Effective hole mass screening of crystals of 5 elements

The task is to find which of 14 crystals of 5 elements has an effective hole mass of 1.16 mₑ, within 0.10 mₑ. We calculate the effective hole mass one candidate at a time with PBEsol in Quantum ESPRESSO 7.5.

The following table gives the minimum direct gap of the candidates, taken from earlier calculations.

```
candidate      structure  minimum direct gap (eV)
Al3GaIn2As3P3         Cm                     1.24
SrHfSnPbO6        P4/mmm                     2.46
Ca2MgZnI2N2         Cmm2                     0.65
Mg4Si2GeSnO12         P1                     2.96
SrTiSnPbO6        P4/mmm                     2.37
AlGaIn2AsP3         Amm2                     0.71
Al4Cu2AsPSe4        C222                     0.77
BaSrScBiO6            R3                     1.92
ScAlGa2In2N6          Cm                     1.45
SrHfTiPbO6          Pmm2                     2.90
Sc2AlGa3PN5           P3                     2.28
AlGa2InAs2P2          Pm                     0.88
Cs2AgBiIBr5         I4mm                     2.06
HfSiGeSnO8         I-4m2                     2.89
```

Earlier results show a trend within crystals of 5 elements. A larger minimum direct gap mostly comes with a larger effective hole mass, which points to the next candidate.

First, Mg4Si2GeSnO12 yields 4.10 mₑ. That is too high, so the next candidate has a smaller minimum direct gap: AlGa2InAs2P2, at 0.88 eV. It gives 0.20 mₑ. Fitting a straight line to the last two points gives a minimum direct gap of roughly 1.39 eV. Of the remaining crystals, ScAlGa2In2N6 comes closest at 1.45 eV. It yields 1.16 mₑ. This crystal meets the target of 1.16 mₑ, so the search ends after three runs.